## Which of the films with (11-20) faces reaches the wanted electron affinity

This workflow searches 16 films with (11-20) faces for one whose electron affinity equals 2.0 eV to within 0.1 eV, calculating candidates one after another with r2SCAN+D3(BJ) in GPAW 26.7.0. Structural relaxation was carried out earlier with PBE, and the relaxed structures served as input for these calculations.

As a starting point, the workflow draws on earlier calculations of the band gap, listed here for every candidate.

| candidate | crystal structure | film | band gap (eV) |
|---|---|---|---|
| SiC(11-20) | wurtzite | 9.3 Å, H-capped | 3.3 |
| Al5Ga5As6P4(11-20) | – | 10 Å, P at the surface | 1.2 |
| InN(11-20) | wurtzite | 9.0 Å | 0.6 |
| Al5Ga5Sb4As6(11-20) | – | 10 Å, Sb at the surface | 0.6 |
| ZnCdTe2(11-20) | R3m | 9.0 Å | 1.9 |
| GaAlAs2(11-20) | – | 10 Å, As at the surface | 1.1 |
| Ga4BiSbP2(11-20) | – | 8 Å, Bi at the surface | 1.2 |
| Ga2S3(11-20) | R-3c | 6.2 Å | 1.6 |
| AlGaSbAs(11-20) | P3m1 | 8.5 Å | 1.4 |
| Al2CS(11-20) | R3m | 6.9 Å | 1.4 |
| GaAlN2(11-20) | P3m1 | 6.3 Å | 2.6 |
| LiGaSe2(11-20) | R3m | 12.2 Å | 1.3 |
| Cd2AsCl(11-20) | P3m1 | 4.5 Å | 2.1 |
| Ga4SbAsP2(11-20) | – | 8 Å, As at the surface | 1.5 |
| AlH3(11-20) | R-3c | 6.7 Å | 2.8 |
| GaIn2As3(11-20) | P3m1 | 8.6 Å | 1.2 |

In earlier results for films with (11-20) faces, crystals whose band gap is larger mostly have an electron affinity that is smaller, which serves as a guide for the selection. The first calculation, for Al5Ga5Sb4As6(11-20), yields 4.2 eV. Since the result lies above the target, a crystal with a larger band gap is taken next: AlH3(11-20), at 2.8 eV, which gives 4.0 eV. This is too high, so the next candidate should have a larger band gap. The choice is SiC(11-20), whose band gap is 3.3 eV, and it gives 2.0 eV. The result matches the target of 2.0 eV within the tolerance, so the search stops with this crystal.